Using PET-MAD-S 1.6 in UPET 0.3.1, I searched for the pressure at which the volume per atom of Ni2Pd7Sn2Sb (P-3m1) equals 14.81 Å³, within a tolerance of 0.05 Å³. Please keep in mind that the runs are restricted to 0, 4, 8 and 12 GPa.

The calculation at 0 GPa, the first of the series, gave 15.49 Å³. It is known that pressure lowers the volume per atom. As the value was too high, the next run used 8 GPa, and the result was 14.78 Å³. With this result the target is met within the tolerance, after two runs. Interpolating between the runs, exactly 14.81 Å³ would be reached at about 7.66 GPa.